## Strain along [100] under uniaxial stress as a route to a target uniaxial stress in SiO2 (Ima2)

This search looks for the strain along [100] under uniaxial stress at which the uniaxial stress of SiO2 (Ima2) equals -0.19 GPa, to within 0.03 GPa. All runs are done with PET-OMAD-S in UPET. The search is limited to the settings -2, -1, +1 and +2 %, since runs are possible there and nowhere else.

The first setting is +2 %, and it gives 0.38 GPa. So far the result is too high. It is known that more stretching needs more tensile stress. This points to +1 % as the next setting, which gives 0.16 GPa. A straight line through the last two points crosses the target at about -0.6 %. Of the available settings, -1 % is nearest. It gives -0.12 GPa. The last step went the right way but not far enough. The next run, further on at -2 %, gives -0.21 GPa. This result is close enough to the target, so no further run is needed. By interpolation, the setting for exactly -0.19 GPa is about -1.78 %.